### Which biaxial strain in the (0001) plane gives Mg3Zn2O5 (R-3m) the wanted band gap

Problem: at which biaxial strain in the (0001) plane does the band gap of Mg3Zn2O5 (R-3m) reach 2.38 eV, within 0.01 eV? I answer this with PBE calculations in VASP. I can only carry out calculations at -4.5, -3, -1.5 and 0 % and at no other setting.

My first calculation is at 0 %, and the result is 2.23 eV. Starting from the extreme setting gave a value that is too low, so I move inward to −1.5 %. The result is 2.30 eV.

A linear estimate from the last two runs puts the target at about −3.2 %. I use the nearest setting, −3 %, and obtain 2.35 eV. The straight line through the last two runs crosses the target at about −3.9 %. I therefore calculate at −4.5 %, the nearest setting, which yields 2.38 eV. The run at −4.5 % gives 2.38 eV, which lies within the tolerance. So the answer is −4.5 %, found in four runs.